This part of the work searches over strain along [11-20] under uniaxial stress for AlGaO3 (R-3) until its mean nearest-neighbour distance matches 1.8782 Å to within 0.0009 Å, using PBE calculations in ABINIT. Runs are only possible at -3, -2, -1 and 0 %.

First up is the run at 0 %, which gives 1.8969 Å. Our current value is too high, and stretching a crystal usually moves its atoms apart. That tells us which side to search, so the next setting was -1 %, giving 1.8903 Å. Following a straight line through the last two runs, the target should be near -2.8 %. At -3 %, the nearest setting available, we get 1.8785 Å. This is close enough to the target of 1.8782 Å, and we stop after three runs.